**Tuning the lattice parameter a of Al2Cu (I4/mcm) by share of Cu replaced by Mg**

Target: a lattice parameter a of 6.14 Å (within 0.02 Å) for Al2Cu (I4/mcm). The share of Cu replaced by Mg is varied and each setting is calculated with MACE-MPA-0 in MACE. The answer is limited to the computed settings, which are 0, 6.25, 12.5 and 25 %.

The first run, at 25 %, gives 6.19 Å. Because the first run, at the end of the range, gave too high a value, all remaining candidates lie on one side. The next is 6.25 %, with a result of 6.08 Å. Drawing a straight line through the last two runs puts the target near 16.5 %. The closest available setting is 12.5 %, which gives 6.11 Å. The search ends without a setting that satisfies the tolerance. The results for the neighbours 12.5 % and 25 % lie on either side of 6.14 Å. The better of the two is 12.5 %, at 6.11 Å. Linear interpolation between them suggests a setting of about 17.2 %.